**Target band gap for PbS (rock salt): search over strain along [111] under uniaxial stress**

The strain along [111] under uniaxial stress is sought at which PbS (rock salt) has a band gap of 0.20 eV, to within 0.01 eV. The band gap is calculated with PBE using GPAW 26.7.0. Runs can be performed at 0, +1.2, +2.4 and +3.6 %, and at no other setting.

A first calculation at 0 % gives 0.43 eV.

The first run used the extreme setting at one end of the available range, and its value was already too high. Only settings on one side of it could therefore bring the value down, and the next run used +1.2 %, which gave 0.36 eV.

The linear estimate from the last two runs is about +3.9 %. The run is made at +3.6 %, the nearest available setting, and gives 0.20 eV.

The deviation from the target is within the tolerance. The search therefore ends.